## Adjustment of biaxial strain in the (0001) plane for a prescribed minimum optical phonon frequency of SiO2 (P3_121)

For SiO2 (P3_121), the biaxial strain in the (0001) plane is to be found at which the minimum optical phonon frequency equals 105 cm⁻¹ to within 1 cm⁻¹. The question is answered by calculations with PBEsol, using VASP. No settings other than -2.4, -1.2, 0, +1.2 and +2.4 % were considered in the calculations.

First, a run at 0 % is performed, giving 121 cm⁻¹. As the value is too high and a single run gives no direction, a further run at +1.2 % is required. It gives 113 cm⁻¹. A linear estimate through the last two results gives about +2.4 %. The closest available setting, +2.4 %, is used next and yields 105 cm⁻¹. The target 105 cm⁻¹ is thereby reached within the tolerance, and no further runs were made.